## Search over pressure for a target band gap in KNO3 (R3m)

At what pressure does the band gap of KNO3 (R3m) come to 2.970 eV, within 0.007 eV? To answer this, we ran calculations with PBEsol in CP2K 2026.2 at a sequence of settings. The calculations could only be carried out at 0, 4, 8 and 16 GPa, so the answer has to be read from these settings.

At 16 GPa, the first calculation returned 2.822 eV. Since the first result was too low and had come from a setting at the edge of the range, every remaining candidate lay on a single side of it. The search moved to 4 GPa, and this run gave 2.941 eV. A linear estimate from the latest two points places the target at roughly 1.1 GPa, and the run at the nearest setting, 0 GPa, returned 2.972 eV. This lies within the tolerance, so the search ended here after three runs.